At which strain along [001] under uniaxial stress does the volume per atom of SrC2 (C2/c) reach 19.56 Å³, within 0.01 Å³? Calculations with PBE in VASP are used to find out. The available settings are limited to -3, -2, -1 and 0 %.

We start at 0 %, which gives 19.61 Å³.

The value so far is too high. Since stretching a crystal usually gives it more volume, the next run uses -1 %, which gives 19.56 Å³.

That is within tolerance of the target, so the search stops here after two runs.